Which of 10 crystals that contain selenium has a minimum direct gap of 1.7 eV, within 0.1 eV? The minimum direct gap is calculated with rev-vdW-DF2 in VASP 6.6.1, one candidate at a time.

Known values of mean nearest-neighbour distance from earlier calculations:

```
candidate,mean nearest-neighbour distance (Å)
WTeSe (P6_3mc),2.62
ZrSeS (P3m1),2.61
W4SeS7 (P3m1),2.43
Zr2Se3S (Cm),2.63
SnPbSe2 (Pmn2_1),2.83
W2TeSe3 (P3m1),2.58
Zr2Sn3Se5S5 (P3m1),2.64
SiSe2 (Ibam),2.31
Al3PSeS2 (Cm),2.32
SnPb2Te2Se (P3m1),3.14
```

Among crystals that contain selenium, a larger mean nearest-neighbour distance mostly goes with lower values of minimum direct gap, according to earlier results. The search uses this.

The first result, for Zr2Sn3Se5S5, is 0.9 eV.

The value is too low, so SiSe2 is tried next for its smaller mean nearest-neighbour distance of 2.31 Å. It gives 1.7 eV.

This is the crystal that was looked for, and the search ends.